Finding a suitable ionisation energy among films that contain gallium

The task is to find, among 10 films that contain gallium, a crystal whose ionisation energy is 5.072 eV, to within 0.030 eV. Each candidate is calculated in turn with r2SCAN in VASP 6.6.1. Each candidate's mean nearest-neighbour distance has been calculated before, and the values are summarised below.

```
candidate           crystal structure    film  mean nearest-neighbour distance (Å)
Ga2AsP(11-20)                     R3m   3.9 Å                                 2.32
Ga2In2SbAs3(010)                   Cm   6.3 Å                                 2.53
AlGa2As2P(010)                   Imm2  17.8 Å                                 2.39
GaP(11-20)                   wurtzite   3.8 Å                                 2.28
Ga3In2As4P(11-20)                 R3m   8.2 Å                                 2.45
Al2GaAsP2(11-20)                 P3m1   7.8 Å                                 2.35
AlGa4Sb2As3(11-20)                R3m   8.3 Å                                 2.50
GaIn2Te2Se(11-20)                P3m1   8.4 Å                                 2.76
AlGa4As5(010)                      Cm   8.1 Å                                 2.43
Ga4Sb3As(010)                      Cm   6.4 Å                                 2.55
```

Earlier results for films that contain gallium show that those with a larger mean nearest-neighbour distance mostly have a lower ionisation energy, and this guides the choice of candidates.

Our first choice is Ga4Sb3As(010), and its ionisation energy turns out to be 4.908 eV. Below the target: a smaller mean nearest-neighbour distance is needed, and AlGa4Sb2As3(11-20), at 2.50 Å, gives 5.077 eV. Since the result lies within the tolerance of the target, this is the crystal we were searching for.